### Mean nearest-neighbour distance of Si (I4/mmm) tuned by share of Si replaced by Ge

Goal: a mean nearest-neighbour distance of 2.346 Å (within 0.005 Å) for Si (I4/mmm), to be reached by adjusting the share of Si replaced by Ge. All runs used PBEsol in GPAW. The runs were limited to 0, 37.5, 62.5, 87.5 and 100 %. No other settings were possible.

The first run, at 87.5 %, gave 2.434 Å. Since the value was too high and one run gave no direction, the next run was placed at 37.5 %. Result: 2.379 Å. From a straight line through the last two points, the target lay at about 8 %. At 0 %, the nearest available setting, the result was 2.343 Å. The search ended here, since the result was inside the tolerance. Total: three runs.